**Targeting a given Young's modulus within crystals of space group Pm-3n**

The search covers 16 crystals of space group Pm-3n, with the aim of finding a Young's modulus of 343 GPa (tolerance 10 GPa). Candidates were calculated one after another with PET-OMat-S in UPET. The candidates and their volumes per atom, as obtained in earlier calculations, are as follows.

| candidate | volume per atom (Å³) |
|---|---|
| Cr3Si | 11.50 |
| Nb3Co | 16.50 |
| Mn3Ge | 11.72 |
| PtMo3 | 15.66 |
| MoGe3 | 16.14 |
| AgMo3 | 16.02 |
| Mo3Ge | 15.21 |
| CoMo3 | 14.49 |
| TiGe3 | 17.15 |
| Ta3Ge | 17.40 |
| Ti3Ge | 16.05 |
| Nb3Bi | 19.65 |
| Nb3Al | 17.71 |
| Nb3Si | 16.85 |
| LiTa3 | 17.20 |
| Ti3Cu | 15.55 |

Earlier results for crystals of space group Pm-3n show that those with a larger volume per atom mostly have a lower Young's modulus. This trend guided the choice of candidates.

Starting with LiTa3, the Young's modulus comes out as 119 GPa. Too low. Moving to a smaller volume per atom, the next candidate is Mn3Ge (11.72 Å³), which yields 218 GPa. This is below the target, so a crystal with a smaller volume per atom was chosen next: Cr3Si, whose volume per atom is 11.50 Å³. It gives 361 GPa. The search was stopped after three runs. According to the results so far and the rule used to select candidates, the sought crystal should have a volume per atom in the range 11.50 Å³ to 11.72 Å³. No untried candidate lies in this range, and the closest value obtained was 361 GPa, for Cr3Si.